At which pressure does the effective hole mass of LiBr (wurtzite) reach 0.971 mₑ, to within 0.009 mₑ? Calculations with PBEsol in VASP answer the question. The available runs cover 0, 1.5, 3 and 4.5 GPa and nothing in between.

At 0 GPa, the first calculation yields 1.048 mₑ.
An extreme setting was tried first, and the result was too high. The settings on the far side of it do not exist, so the search turns to 3 GPa. This run gives 0.915 mₑ.
Drawing a straight line through the last two points puts the target near 1.7 GPa. The closest setting we can use is 1.5 GPa, and it yields 0.971 mₑ.
The value meets the target of 0.971 mₑ within the tolerance. The search is complete after three runs.